In this example we had 10 crystals of space group Pm-3m and wanted to find one with a longitudinal speed of sound of 3.1 km/s, within 0.2 km/s. We calculated the longitudinal speed of sound with PBEsol in ABINIT, one candidate at a time.

For every candidate, the mean atomic mass was known in advance. It is given in the table below.

| candidate | mean atomic mass (u) |
|---|---|
| Hf4O | 146.0 |
| Li4I3Cl | 55.5 |
| Ti4C3N | 30.2 |
| Na3AuO | 56.4 |
| LuTi3N4 | 46.8 |
| Li3AuO | 46.8 |
| Rb3AuO | 93.9 |
| Ba3MgO | 90.5 |
| Lu3TiN4 | 78.6 |
| Ag4I3Br | 111.5 |

Among crystals of space group Pm-3m, a higher mean atomic mass had mostly gone together with a lower longitudinal speed of sound in earlier results. This pattern helped us decide which candidate to try.

The search started with Rb3AuO. The calculation gave 2.6 km/s. Since the value was too low, the next candidate needed a lower mean atomic mass. We took Ba3MgO (90.5 u), which gave 3.3 km/s. Its result fell within the tolerance of the target, and we ended the search after two runs.